I tried to identify which of 12 films with (11-20) faces that contain tellurium has an electron affinity matching 3.543 eV within 0.040 eV. For this I ran HSE06 calculations in VASP, one candidate at a time. Before these calculations, I had relaxed the crystal structures with PBE. Earlier calculations give the band gap for every candidate. I list them below.

```
candidate,crystal structure,film,band gap (eV)
GeSn2Te2Se(11-20),P3m1,6.5 Å,0.91
CdGe2Te3(11-20),–,"13 Å, Cd at the surface",0.94
CdHgTeSe(11-20),R3m,9.1 Å,1.64
GeTe(11-20),R3m,8.4 Å,1.15
CdHgTeS(11-20),P3m1,8.9 Å,1.79
Hg3TeSeS(11-20),P3m1,8.9 Å,1.34
MgCd2Te3(11-20),P3m1,9.3 Å,2.46
Cd3TeSeS(11-20),P3m1,8.8 Å,2.16
Cd2TeSe(11-20),P3m1,4.5 Å,2.95
SnPbTeS(11-20),R3m,4.4 Å,1.84
InCuTe2(11-20),P3m1,4.4 Å,1.91
SnPbTe2(11-20),R-3m,4.6 Å,1.39
```

Among films with (11-20) faces that contain tellurium, a larger band gap mostly goes with a smaller electron affinity, according to earlier results. This helped me decide which candidate to try.

For GeTe(11-20), the first candidate, I got an electron affinity of 3.916 eV. Because the result was too high, I looked for a larger band gap and chose CdHgTeS(11-20) at 1.79 eV. I got 4.257 eV. The result for CdHgTeS(11-20) moved away from the target, against the rule of thumb, so the band gap is clearly not all that matters. I continued the search anyway. To bring the result down, I went to Cd2TeSe(11-20), which has a larger band gap (2.95 eV). Its result was 3.320 eV. A linear estimate from the last two results pointed to a band gap of about 2.67 eV. I picked MgCd2Te3(11-20), with 2.46 eV, as the closest remaining crystal and obtained 3.545 eV. This crystal matches the target of 3.543 eV within the tolerance, which ended my search.